Goal: among 12 crystals that contain gallium, one with a minimum direct gap of 1.69 eV, within 0.07 eV. I run r2SCAN in VASP 6.6.1 on the candidates one after the other. Listing the mean nearest-neighbour distance of each candidate, taken from calculations done before:

| candidate | structure | mean nearest-neighbour distance (Å) |
|---|---|---|
| GaHO2 | R-3m | 1.9824 |
| Ba3Ga2O6 | I4/mmm | 2.1620 |
| Ga2AsP | P-4m2 | 2.3926 |
| AlGaInN3 | Cm | 1.9407 |
| GaN | R-3m | 1.7551 |
| Ga4As3P | Pmm2 | 2.4092 |
| GaAgO2 | P6_3/mmc | 2.0227 |
| Ga3SbP2 | Imm2 | 2.4045 |
| GaInCuAgSe4 | I-4 | 2.4749 |
| GaIn2As2P | Imm2 | 2.5223 |
| Ga3AlN4 | P3m1 | 1.9247 |
| LuAlGa2S6 | R3 | 2.3783 |

From what I have seen before for crystals that contain gallium, the minimum direct gap tends to fall as the mean nearest-neighbour distance rises. I pick candidates on that basis.

I started with Ga3SbP2 and got 1.06 eV. The result is below the target, so I picked GaAgO2, with a smaller mean nearest-neighbour distance of 2.0227 Å. Result: 2.30 eV. The linear estimate from the last two results is a mean nearest-neighbour distance of about 2.2105 Å. The closest remaining candidate is Ba3Ga2O6, at 2.1620 Å, which gives 1.93 eV. The result is above the target, so I picked LuAlGa2S6, with a larger mean nearest-neighbour distance of 2.3783 Å. Result: 1.62 eV. That matches 1.69 eV within tolerance, so I have my crystal.